The aim was to identify, among 9 crystals that contain magnesium, a crystal whose effective hole mass equals 2.718 mₑ to within 0.006 mₑ. Calculations at the rev-vdW-DF2 level were run with VASP for one candidate at a time. Prior to these calculations, the structures were relaxed with PBEsol. The candidates are listed below together with their band gap, taken from earlier calculations.

```
candidate    structure  band gap (eV)
Mg2ZnCdTe4          Pm            1.5
MgZn2CdTe4          Pm            1.0
MgGa2TeSe3          P1            1.6
NaMgVO4           Cmcm            3.6
MgGa2Se4           I-4            1.9
MgGa2Te4           I-4            1.3
MgGa2Te2Se2         C2            1.4
Mg3CdTe4            Pm            1.8
MgGa2Te3Se          P1            1.5
```

The selection is guided by earlier results for crystals that contain magnesium, in which a larger band gap mostly went with a larger effective hole mass.

The calculations began with Mg3CdTe4, whose effective hole mass came out as 0.415 mₑ. A result below the target was obtained, so NaMgVO4 was selected, having a larger band gap of 3.6 eV. The calculation gave 2.721 mₑ. The target of 2.718 mₑ is thus met within the tolerance, and the search is concluded after two runs.